### Finding the pressure that sets the minimum direct gap of GaBN2 (P-62m)

We look for the pressure at which GaBN2 (P-62m) has a minimum direct gap of 2.323 eV. A deviation of up to 0.010 eV is accepted. Each run is a rev-vdW-DF2 calculation with VASP 6.6.1. Runs are only possible at 0, 0.5, 1 and 2 GPa.

Run 1 is at 1 GPa and gives 2.266 eV. The value is below the target. To find the direction, a second run is made at 0.5 GPa. The result is 2.327 eV. This matches 2.323 eV within the tolerance. No further runs are needed.